The task is to find which of 15 crystals that contain scandium has a band gap of 1.70 eV, within 0.10 eV. The band gap is calculated for one candidate at a time with PBE in CP2K 2026.2. These calculations start from structures relaxed with another method, PBEsol. The mean atomic mass of each candidate is already known and is listed below.

| candidate | structure | mean atomic mass (u) |
|---|---|---|
| ScHf4AlN2 | P-6m2 | 102 |
| Sc2AlInN4 | R3m | 36 |
| Sc2AlP3 | P-6m2 | 35 |
| LaScGaN3 | I4mm | 49 |
| ScIn2N3 | P-3m1 | 53 |
| ScBAs2 | Amm2 | 51 |
| Sr2ScNbO6 | Amm2 | 41 |
| ScHfNi4 | F-43m | 76 |
| LaMgScO4 | I4mm | 39 |
| ScTi2AuO6 | Pmm2 | 43 |
| Sc2GaN3 | P3m1 | 34 |
| Sc2GaN3 | Immm | 34 |
| Sc3BN4 | C2/m | 25 |
| ScAl2GaO6 | Cm | 26 |
| ScHfIr4 | F-43m | 165 |

Among crystals that contain scandium, a higher mean atomic mass mostly goes with a smaller band gap, according to earlier results. This guides the choice of candidates. The search starts with ScIn2N3, which gives 1.21 eV. The result is too low, so the next candidate has a lower mean atomic mass: LaMgScO4, with 39 u. It gives 2.74 eV. Linear estimate from the last two results: a mean atomic mass of about 49 u. Nearest candidate left: LaScGaN3, with 49 u, giving 0.16 eV. Drawing a straight line through the last two results places the target near a mean atomic mass of 43 u. Next is ScTi2AuO6 (43 u), which gives 1.26 eV. To raise the result, the search moves to a lower mean atomic mass, choosing Sr2ScNbO6 (41 u). Its result is 1.69 eV. That is within the tolerance, which ends the search with this crystal.